Goal: an effective hole mass of 0.42 mₑ, within 0.03 mₑ, among 11 crystals of space group Pm-3m. Candidates are calculated singly with PBE in GPAW. Before the search, the band gap of each candidate is known from previous calculations, as listed below.

| candidate | band gap (eV) |
|---|---|
| Ca3NF3 | 2.16 |
| Ba3PbTe4 | 1.15 |
| Na3IO | 2.01 |
| Na4I3Cl | 3.81 |
| Na4Br3Cl | 4.27 |
| Li8SeS3 | 3.09 |
| CeZr3O8 | 2.04 |
| CaPb3Se4 | 0.39 |
| Li4Br3Cl | 5.18 |
| Li3AgCl4 | 1.69 |
| Ba3SrO4 | 2.20 |

The choice of candidate rests on a trend from earlier results for crystals of space group Pm-3m. Those with a larger band gap mostly show a larger effective hole mass. The first candidate is CaPb3Se4, with an effective hole mass of 0.12 mₑ. The result is too low. With a larger band gap of 1.15 eV, Ba3PbTe4 is next and gives 0.42 mₑ. That meets the tolerance. The search ends here after two runs.